Among 11 crystals that contain aluminium, the task is to find one with a band gap of 2.20 eV, within 0.20 eV. The band gap is calculated with r2SCAN in VASP, one candidate at a time. The calculations were performed on crystal structures previously relaxed with PBEsol. Below is a table of the candidates and their known mean atomic mass.

```
candidate   structure  mean atomic mass (u)
ScAlGaN3         Imm2                  30.6
Al2O3            Pbcn                  20.4
Al4BSb5          Imm2                  72.8
Al3CuIrMo3       P3m1                  78.1
LaAl2BiO6         R32                  49.8
AlFe2W        Heusler                  80.6
ScAlBi2O6       P-6m2                  58.6
AlPS4             I-4                  31.0
TaNbAl10         P312                  45.3
La2ScAlO6         R-3                  44.6
Al4Sb3P          Pmm2                  63.0
```

Earlier results for crystals that contain aluminium show that those with a higher mean atomic mass mostly have a smaller band gap. This guides the choice of candidates. The first candidate is TaNbAl10, and its band gap comes out at 0.00 eV. Since the value is too low, the next choice is ScAlGaN3, with a lower mean atomic mass of 30.6 u. The result is 2.15 eV. The result lies within the tolerance, which makes this the crystal the search set out to find.